### Searching crystals of the NiAs type for a wanted transverse speed of sound

We search 11 crystals of the NiAs type for a transverse speed of sound of 1.8 km/s, allowing 0.1 km/s either way. One candidate at a time, the transverse speed of sound is calculated with r2SCAN in GPAW. Here are the values of mean nearest-neighbour distance for the candidates, known from earlier calculations.

```
candidate,mean nearest-neighbour distance (Å)
LiBr,2.746
TaC,2.275
GaAs,2.676
PdTe,2.807
AlN,2.038
NbS,2.572
HfC,2.369
AlP,2.523
SiGe,2.614
GeSn,2.892
TaAs,2.622
```

When choosing among crystals of the NiAs type, it helps that a larger mean nearest-neighbour distance has mostly gone with a lower transverse speed of sound in earlier results for such crystals. We let this guide the search. Our first calculation is for SiGe, with a result of 2.7 km/s. We are too high, which points to a crystal with a larger mean nearest-neighbour distance. With 2.746 Å, LiBr fits, and it gives 2.2 km/s. From a straight line through the previous two results, the target should sit at a mean nearest-neighbour distance near 2.852 Å. The best match left is GeSn, whose mean nearest-neighbour distance is 2.892 Å, and it gives 1.8 km/s. This crystal matches the target of 1.8 km/s, so the search ends after three runs.